Search for the share of O replaced by F that brings the maximum atomic spin moment of VO2 (rutile) to 1.14 μB, within 0.02 μB, using r2SCAN calculations in the unnamed plane-wave code. Calculations are limited to the settings 0, 6.25, 12.5 and 25 %.

Starting at 25 % gives 1.26 μB.

An end setting was used first and its value is too high. Only one side is left to search, and 12.5 % comes next, with 1.15 μB. That meets the target of 1.14 μB within tolerance. No further runs needed.